Among 13 films that contain zinc, which one has an ionisation energy of 5.963 eV, within 0.090 eV? Calculations with LDA in SIESTA 5.4.2 check one candidate at a time.

We already have the mean nearest-neighbour distance of each candidate from earlier calculations. They are listed below.

| candidate | crystal structure | film | mean nearest-neighbour distance (Å) |
|---|---|---|---|
| Zn3Cd2F10(001) | – | 8 Å, Cd at the surface | 2.0055 |
| ZnF2(001) | – | 8 Å, Zn at the surface | 1.9362 |
| ZnSiSb2(11-20) | P3m1 | 8.6 Å | 2.5553 |
| Mg2ZnCdO4(001) | – | 12 Å, Cd at the surface | 2.0912 |
| ZnSnSb2(11-20) | R3m | 4.4 Å | 2.6600 |
| ZnSiO3(100) | C2/m | 11.8 Å | 1.8011 |
| ZnHg2Te2Se(100) | Imm2 | 6.6 Å | 2.6158 |
| Mg3Zn2O5(110) | – | 7 Å, Zn at the surface | 2.0378 |
| ZnTe(110) | zinc blende | 6.6 Å | 2.5888 |
| Mg2Zn3F10(001) | – | 8 Å, Mg at the surface | 1.9365 |
| MgZnSe2(10-10) | P6_3mc | 3.6 Å | 2.4039 |
| Zn3Hg2F10(001) | – | 8 Å, Hg at the surface | 1.9983 |
| ZnSnN2(11-20) | R3m | 5.1 Å | 1.9544 |

We choose by mean nearest-neighbour distance. For films that contain zinc, a larger mean nearest-neighbour distance has mostly gone with a lower ionisation energy. We begin with Zn3Cd2F10(001) and get 6.697 eV. The result is above the target. We pick a crystal with a larger mean nearest-neighbour distance. This is MgZnSe2(10-10), at 2.4039 Å. It gives 6.005 eV. The result meets 5.963 eV. This is the crystal we sought, found after two runs.